The volume per atom of NaNb4O5F (P4/mmm) depends on the biaxial strain in the (001) plane. Target: 12.959 Å³, tolerance 0.040 Å³. Each run is a PBEsol calculation in VASP 6.6.1. Runs are possible at -2, -1, 0, +1 and +2 % only.

We begin at 0 % and get 12.754 Å³. The last result was too low. The next step follows because stretching a crystal usually gives it more volume. It is +2 %, which gives 13.125 Å³. By a straight line through the last two results, the target lies at about +1.1 %. Closest setting: +1 %. It gives 12.939 Å³. The target was 12.959 Å³. This result is within the tolerance, so the search stops.